# Reaching a target band gap in BN (P6_3/mmc) by varying the pressure

Goal: a band gap of 4.04 eV for BN (P6_3/mmc), within 0.01 eV, by choosing the pressure. Method: rev-vdW-DF2, run in VASP. Runs are available only at 0, 2, 4 and 8 GPa.

First run: at 8 GPa, the result is 3.99 eV. The first run used an extreme setting. Its value is too low. Only settings on one side remain. The next run uses 4 GPa. It gives 4.04 eV. This meets the target. At 4 GPa, the value is 4.04 eV. The search took two runs.